We sought the biaxial strain in the (11-20) plane at which the density of Ru4SiGe3 (R3) reached 9.820 g/cm³ to within 0.020 g/cm³, using PET-MAD-S 1.6 calculations in UPET. Only the settings -2, -1, 0, +1 and +2 % were accessible to the calculations.

The search began at 0 %, with a result of 9.575 g/cm³. So far the value had been too low. As stretching a crystal usually lowers its density, the search continued at -2 %, where the result was 9.814 g/cm³. This was within the tolerance, and the search ended after two runs.